## A screen of crystals of three elements for a chosen band gap

Which of 14 crystals of three elements has a band gap of 1.246 eV, within 0.200 eV? The band gap is calculated for one candidate at a time with HSE06@PBE in GPAW 26.7.0. Before these calculations, the structures had been relaxed with a different method, PBE.

The candidates are listed below together with their mean atomic mass, which does not need to be calculated.

| candidate | structure | mean atomic mass (u) |
|---|---|---|
| Al3BiSb2 | I-4m2 | 89 |
| SrMgF4 | P4/mmm | 31 |
| Ge3SnO8 | Cmmm | 39 |
| Cs2HBr | P4/mmm | 87 |
| ZnSO4 | I-4 | 27 |
| YTaO4 | I-4m2 | 56 |
| SiGeO4 | P6_3mc | 27 |
| Al3AsN2 | Cmc2_1 | 31 |
| Al2SiO5 | Cmcm | 20 |
| Na2WSe4 | spinel | 78 |
| CaSO4 | F-43m | 23 |
| AlB4Sb5 | Imm2 | 68 |
| Rb3BrCl2 | P-6m2 | 68 |
| Si3GeO8 | P2/m | 24 |

Earlier results for crystals of three elements show that those with a higher mean atomic mass mostly have a smaller band gap. The next candidate is chosen with this in mind. Starting with Al2SiO5, the calculated band gap is 7.256 eV. The last result exceeds the target, so Cs2HBr is calculated next, with a higher mean atomic mass of 87 u. It gives 3.796 eV. Because the value is too high, the search turns to Al3BiSb2, which has a higher mean atomic mass (89 u). The calculation gives 1.221 eV. This crystal is the one that was looked for, so the search ends here.